## Searching crystals that contain hafnium for a wanted band gap

Problem: which of 10 crystals that contain hafnium has a band gap of 3.0 eV, to within 0.1 eV? We calculate the band gap with r2SCAN in GPAW 26.7.0, one candidate at a time. As a guide we use the mean atomic mass, known for all candidates and listed below.

| candidate | structure | mean atomic mass (u) |
|---|---|---|
| Y2HfO5 | Cmcm | 54.5 |
| HfSiCN | Cm | 58.1 |
| HfFeIr6 | Fm-3m | 173.5 |
| Hf6VSiC4 | P-6m2 | 99.8 |
| Hf2Pt2SeS7 | Cm | 87.5 |
| ZrHf2TiO8 | Cmmm | 52.0 |
| HfSnSO2 | P4/mmm | 72.3 |
| Hf2TiNbSi4 | Pmmm | 76.3 |
| Zr7HfC3N5 | Cm | 57.7 |
| HfTeH2O6 | R-3 | 40.4 |

What we know from crystals that contain hafnium is that a higher mean atomic mass tends to come with a smaller band gap. The choice of candidates follows from this. The first calculation, for HfSiCN, gives 0.0 eV. As the value falls short of the target, the next candidate is chosen with a lower mean atomic mass. This is HfTeH2O6 (40.4 u), which yields 3.6 eV. A straight line through the last two results puts the target at a mean atomic mass of about 43.4 u. Of the crystals left, ZrHf2TiO8 comes nearest (52.0 u), and it gives 3.0 eV. This is the crystal that meets the target of 3.0 eV, so the search is complete.